The target is a mean nearest-neighbour distance of 2.5596 Å ± 0.0030 Å for Mg2AsCl (R3m). The required biaxial strain in the (0001) plane is found from PBEsol runs in VASP 6.6.1. Calculations are available only at -3, -1.5, 0, +1.5 and +3 %.

A first calculation at 0 % yields 2.5311 Å. The result so far is too low. Given that stretching a crystal usually moves its atoms apart, +1.5 % is run next and yields 2.5473 Å. The linear estimate is about +2.6 %. Its nearest available setting, +3 %, returns 2.5587 Å. This is within tolerance of the target, and no further runs are needed.

The table below lists every run in chronological order.

```
strain (%)  mean nearest-neighbour distance (Å)
0                                        2.5311
1.5                                      2.5473
3                                        2.5587
```